Screening crystals of space group I-42m for a target basal-plane lattice thermal conductivity at 300 K

Which of 11 crystals of space group I-42m has a basal-plane lattice thermal conductivity at 300 K of 24.35 W/(m K), within 1.00 W/(m K)? The basal-plane lattice thermal conductivity at 300 K is calculated with PET-OMAD-S in UPET, one candidate at a time. Listed below is the transverse speed of sound for each candidate, taken from earlier calculations.

```
candidate,transverse speed of sound (km/s)
InCd2AgSe4,1.62
CdAg2SiSe4,1.65
Al4As3P,3.32
AlCd2AgSe4,1.77
Mg2AlAgSe4,1.97
Ga4SbAsP2,2.82
AlAgHg2Se4,1.54
GaCd2AgSe4,1.74
Al4SbAs3,3.00
Cu3SbTe4,1.66
TlCd2AgSe4,1.57
```

The choice is guided by earlier results for crystals of space group I-42m: where the transverse speed of sound is higher, the basal-plane lattice thermal conductivity at 300 K is mostly higher too. Starting with Al4SbAs3 gives 37.09 W/(m K). Too high. Turning to a lower transverse speed of sound, the next candidate is Ga4SbAsP2 (2.82 km/s), which gives 24.41 W/(m K). With a result matching 24.35 W/(m K), this crystal is the one looked for. It took two runs.